For GeSe (single layer), I searched for the biaxial strain in its plane that gives a band gap of 1.243 eV, within 0.030 eV. The runs used r2SCAN+rVV10 in VASP. The crystal structures had been relaxed beforehand with PBEsol, a different method from the one used here. I can only run it at -1.5, 0, +1.5 and +3 %.

I started at 0 %. That gives 1.085 eV. That is too low. One run doesn't show which way to go, so I made a second one at -1.5 %. It gives 0.766 eV. Wrong direction. At +1.5 %, on the other side, the result is 1.224 eV. That is close enough to the target of 1.243 eV, and I stopped there.